### A search of crystals of four elements for a given mean nearest-neighbour distance

This experiment searches 14 crystals of four elements for a mean nearest-neighbour distance of 2.5200 Å, allowing 0.0300 Å either way. Each candidate is calculated separately with MACE-MPA-0, using MACE.

As a guide, the mean atomic mass of each candidate, already known, is listed in the following table.

```
candidate            mean atomic mass (u)
Al8CoCu2Pt (C222)                      50
InNi2CuSb (P3m1)                       84
K2TaVO6 (P4mm)                         41
Hf2TiRuO8 (C222)                       53
ZrHfNb2N4 (P3m1)                       64
ZrSi2GeO8 (Pm)                         29
Ba8Sb2AsP (Amm2)                      121
LiHf2SbO6 (I-42m)                      58
Cu2Au4Pd3Sn3 (P3m1)                   133
ScTa2AlO8 (I-4)                        47
Fe2Ni2PdPt3 (Pmmm)                    115
Ti3NbCN3 (Cm)                          36
NaLiNb2O6 (R32)                        31
NaSr3IrO6 (R-3c)                       52
```

In earlier results for crystals of four elements, those with a higher mean atomic mass mostly also had a larger mean nearest-neighbour distance. This trend is used to decide which candidate to try next.

ScTa2AlO8 is calculated first, and its mean nearest-neighbour distance is 1.8950 Å.

The value is too low. We move to a higher mean atomic mass and take InNi2CuSb (84 u), which gives 2.5330 Å.

This crystal is the one that was looked for, so the search ends here.